Using GPAW 26.7.0 with PBEsol, we calculate the minimum direct gap of 10 crystals that contain silicon one at a time, until one reaches 3.3 eV within 0.2 eV. We take the crystal structures as relaxed earlier with r2SCAN. We already know the mean atomic mass of each crystal, and the table gives these values.

| candidate | structure | mean atomic mass (u) |
|---|---|---|
| MgCu2SiSe3S | Cm | 56.06 |
| SiGe | Pmm2 | 50.36 |
| Si2GeSnO8 | Pm | 31.29 |
| TiSi2GeO8 | Pm | 25.39 |
| TiSiO4 | P-3m1 | 23.32 |
| ZrSi3O8 | Fmm2 | 25.29 |
| MgSiAs2O8 | Amm2 | 27.52 |
| SiGeO4 | P2/c | 27.45 |
| Al2SiO5 | C2/c | 20.26 |
| TiSiO4 | I-4m2 | 23.32 |

In earlier results for crystals that contain silicon, crystals whose mean atomic mass is higher mostly have a minimum direct gap that is smaller. This gives us a reasonable order in which to try the candidates. We start the search with MgCu2SiSe3S and obtain 0.9 eV. Since the value is too low, the next candidate should have a lower mean atomic mass. We take Si2GeSnO8, with 31.29 u, which gives 2.1 eV. The result is below the target. We therefore choose a candidate with a lower mean atomic mass, namely TiSiO4 (P-3m1) at 23.32 u, and obtain 3.3 eV. That matches the target of 3.3 eV, so this is the crystal we wanted, and the search is complete after three runs.